Using the strain along [111] under uniaxial stress to reach a target uniaxial stress for MnAl (CsCl type)

In this example, the question is at which strain along [111] under uniaxial stress the uniaxial stress of MnAl (CsCl type) reaches 1.8 GPa, within 0.4 GPa. To answer it, we run calculations with PBEsol in Quantum ESPRESSO. Before you choose, check which settings are available. The calculations exist only for -1.5, -0.75, +0.75 and +1.5 %.

At −1.5 %, the first run comes out at −4.4 GPa. So far the value is too low. Since more stretching needs more tensile stress, the next setting should lie on the side this points to, so we try −0.75 %. It gives −2.1 GPa. Using a straight line through the two latest results, the estimate is about +0.52 %. The closest setting we can use is +0.75 %, and it yields 2.0 GPa. Here the result matches the target of 1.8 GPa within the tolerance, and the search ends.